## Searching crystals of three elements for a chosen minimum direct gap

The question was which of 14 crystals of three elements had a minimum direct gap of 1.39 eV, within 0.10 eV. We calculated the minimum direct gap one candidate at a time, with PBE in Quantum ESPRESSO 7.5. We did not relax the structures in these runs. That had been done beforehand with PBEsol.

For every candidate the mean atomic mass was on hand from the start, listed in the table below.

| candidate | structure | mean atomic mass (u) |
|---|---|---|
| KBrF6 | R-3 | 29.12 |
| RbLiS2 | P3m1 | 39.13 |
| CdSeO3 | Pnma | 47.88 |
| Si3Ge4Sn | P-43m | 61.69 |
| RbLiS | P4/nmm | 41.49 |
| BaSeO3 | P2_1/m | 52.86 |
| LaAlO3 | I4/mcm | 42.78 |
| Mg2AsI | R3m | 62.61 |
| ZrTiO4 | P2/c | 33.85 |
| Al3SbAs2 | Imm2 | 58.76 |
| GaAlN2 | Cm | 31.18 |
| LuScO3 | I4/mcm | 53.58 |
| Ga3AlN4 | P3m1 | 36.52 |
| AlInAs2 | I-42d | 72.91 |

For crystals of three elements, earlier results suggested that when the mean atomic mass was higher, the minimum direct gap was mostly smaller. That steered the choice. We picked BaSeO3 to start with, and it came out at 3.85 eV. It was too high, so we went for a crystal with a higher mean atomic mass. That was Mg2AsI, at 62.61 u, and it came out at 0.79 eV. We drew a straight line through the last two points, which hit the target at a mean atomic mass of about 60.70 u. The closest remaining candidate was Si3Ge4Sn (61.69 u), and it came out at 0.27 eV. This time the rule of thumb failed. Si3Ge4Sn took us further from the target, so the mean atomic mass was not all that counted. We kept going. To bring the value up, the next pick had a lower mean atomic mass. It was LuScO3, whose mean atomic mass was 53.58 u, and the result was 1.46 eV. So this was the crystal we had been looking for.